We seek the share of Cd replaced by Hg at which CdCN2 (R-3m) has a lattice parameter a of 6.314 Å, to within 0.010 Å. The lattice parameter a is calculated with PBEsol using GPAW. Consider only 0, 33.3, 66.7 and 100 %, since runs at any other setting are not possible here.

Start with 66.7 %. The result is 6.234 Å. Too low. To learn which way to move, a second run follows at 100 %, giving 6.310 Å. This meets the target of 6.314 Å within the tolerance. The search ends after two runs.